We look for the pressure at which PdTe2 (CdI2 type) has a density of 8.36 g/cm³ (to within 0.03 g/cm³), using PBEsol in VASP. Runs can be performed at 0, 1.5, 3 and 6 GPa, but not at any intermediate setting.

A first run at 3 GPa gives 8.71 g/cm³. The result so far is too high. Since pressure raises the density, we move to 1.5 GPa, which gives 8.55 g/cm³. Fitting a straight line to the last two runs gives about −0.3 GPa. Running at 0 GPa, the nearest setting, yields 8.38 g/cm³. This is within the tolerance, so the search ends here after three runs.